Finding a crystal with a set band gap among crystals that contain sulfur

The task is to find, among 9 crystals that contain sulfur, a crystal whose band gap is 1.6 eV to within 0.1 eV. Each candidate is calculated separately using GPAW 26.7.0 with PBE. All structures were relaxed beforehand with r2SCAN, and I kept them fixed for the calculations reported here. Here is the mean atomic mass of every candidate, known in advance.

\begin{tabular}{lr}
\hline
candidate & mean atomic mass (u) \\
\hline
MgZn5Se3S3 (P3m1) & 57 \\
BeS (P4\_2/mnm) & 21 \\
AgGaS2 (I-42d) & 60 \\
Mg3Be3Cd2S8 (Cmm2) & 36 \\
Mg2SeS (Cm) & 40 \\
SnPb5Se3S3 (C2/m) & 124 \\
Hg3SeS2 (R3) & 124 \\
Sn4Te3S (Pm-3m) & 111 \\
Zn3CdTe2S2 (Cmm2) & 78 \\
\hline
\end{tabular}

Earlier results for crystals that contain sulfur indicate that the band gap tends to be smaller when the mean atomic mass is higher, so I chose candidates with this in mind. Starting with AgGaS2, I get 1.1 eV for the band gap. The value is too low. So the next pick is Mg2SeS, whose mean atomic mass is lower, at 40 u. It gives 2.9 eV. From a linear estimate over the last two runs, the mean atomic mass should be about 54 u. The closest remaining candidate is MgZn5Se3S3 at 57 u, which gives 1.6 eV. I therefore ended the search here, since this is the crystal I set out to find.